The task is to bring the mean nearest-neighbour distance of MoSeS (single layer) to 2.455 Å, within 0.001 Å, by changing the biaxial strain in its plane. Each run is an rSCAN calculation in GPAW 26.7.0. The available settings are 0, +1, +2 and +3 %. Runs at any other setting are not possible.

We start at +2 %. The result is 2.464 Å. From physics we know that stretching a crystal usually moves its atoms apart. The current value is too high, so we move to 0 %. The result is 2.448 Å. By a straight line through the last two runs, the target lies near +0.9 %. The nearest setting is +1 %. It yields 2.455 Å. This is close enough to 2.455 Å. The search ends after three runs.